The aim is to determine the share of Ag replaced by Cu for which AgBr (zinc blende) attains a transverse speed of sound of 0.884 km/s, within a tolerance of 0.030 km/s. The calculations are carried out in VASP with PBEsol. Calculations are available only at the following settings: 0, 25, 50 and 100 %.

The search begins at 100 %, where the result is 1.501 km/s. At the extreme setting used first, the value was too high. This leaves only the settings on one side to be tried. The run at 50 % gives 1.108 km/s. From the last two runs, a linear estimate puts the target at about 22 %. Of the settings available, 25 % lies closest, and there the result is 0.996 km/s. A straight line through the last two runs reaches the target at about 0 %. The nearest available setting is 0 %, which gives 0.863 km/s. The result is within the tolerance, so no further run is needed. In total, four runs were made.